In this part I wanted to find out at which strain along [001] under uniaxial stress the transverse strain of Al2Au (antifluorite) reaches 0.6 %, within 0.1 %. To answer this I ran calculations with PBE in VASP 6.6.1. I could only run the calculations at -1.6, -0.8, +0.8 and +1.6 %.

At +1.6 %, where I began, the value came out as −0.6 %. The value so far was too low. Since a crystal that is stretched in one direction usually shrinks across it, I moved to +0.8 %, which gave −0.3 %. Using the last two runs for a linear estimate, I expected the target at roughly −1.60 %. At −1.6 %, the closest setting I had, the result was 0.6 %. That is close enough to the target of 0.6 %, and the search ended after three runs.